The question: which of 11 crystals of space group R-3c has a Debye temperature of 740 K, within 20 K? The Debye temperature is calculated with PBEsol in VASP, for one candidate at a time.

The mean atomic mass is already known for every candidate. It is listed below.

```
candidate  mean atomic mass (u)
Rh2O3                     50.76
ZnSe3C                    62.86
Ga2O3                     37.49
MgSiO3                    20.08
AlBO3                     17.16
CaSe3C                    57.80
CdGeO3                    46.61
LuBSe3                    84.54
InBO3                     34.73
SeO3                      31.74
CdCO3                     34.48
```

Earlier results for crystals of space group R-3c show a pattern. Those with a higher mean atomic mass mostly have a lower Debye temperature. This guides our choice.

CdGeO3 comes first. Its Debye temperature is 539 K. That is too low. So we pick a crystal with a lower mean atomic mass: SeO3, whose mean atomic mass is 31.74 u. It gives 731 K. The search ends here. This crystal is the one.